What thickness of a film with (110) faces gives InAgSe2 (I-42d) an ionisation energy of 5.896 eV, within 0.010 eV? LDA calculations in VASP provide the answer. Relaxation of the structures was done separately, with r2SCAN. Calculations are available only at 4.3, 6.4, 8.6 and 10.7 Å.

The first run, at 10.7 Å, gives 5.862 eV. Too low at the end of the range: the first run leaves only one side to search. Running 6.4 Å next gives 5.891 eV. That lies close enough to the target of 5.896 eV, and the search stops here.